Our task is to find, among 15 crystals of four elements, a crystal whose band gap is 2.171 eV, within 0.200 eV. Each candidate is calculated in turn with r2SCAN, using the unnamed plane-wave code.

Earlier calculations have already provided the mean nearest-neighbour distance for all candidates. They are collected in the following table.

| candidate | mean nearest-neighbour distance (Å) |
|---|---|
| CsScW2O8 (P-3m1) | 1.92 |
| Cu2GeTeS2 (Imm2) | 2.32 |
| Y5ScAs3Te3 (Cm) | 2.88 |
| ZrSnPb2O6 (Fm-3m) | 2.22 |
| CaZrAl2O6 (P4/mmm) | 1.97 |
| Zn4CdTeSe4 (Imm2) | 2.50 |
| WMoSi2Ge2 (Cmmm) | 2.62 |
| MgZnCd2Se4 (Amm2) | 2.54 |
| Mg4ZrHfO8 (C2/m) | 2.03 |
| TiCrMo2N4 (P2/m) | 2.09 |
| NaGa2CuTe4 (I-42m) | 2.66 |
| SrTi2PbO6 (P4/mmm) | 2.12 |
| NiPd2IrGe2 (P2_1/m) | 2.39 |
| Zn2CdHgSe4 (R3m) | 2.52 |
| Cs2InSbBr6 (Fm-3m) | 3.10 |

To choose the next candidate, we use a trend seen in earlier results for crystals of four elements: where the mean nearest-neighbour distance is larger, the band gap is mostly smaller. Starting with Cu2GeTeS2, we obtain 0.334 eV. Too low, then, and so the next candidate should have a smaller mean nearest-neighbour distance. We take CsScW2O8 (1.92 Å) and find 4.644 eV. Joining the last two results by a straight line, we expect the target at a mean nearest-neighbour distance near 2.15 Å. The closest remaining candidate is SrTi2PbO6 (2.12 Å), which gives 2.304 eV. This value is within the tolerance, so this crystal is the one we wanted.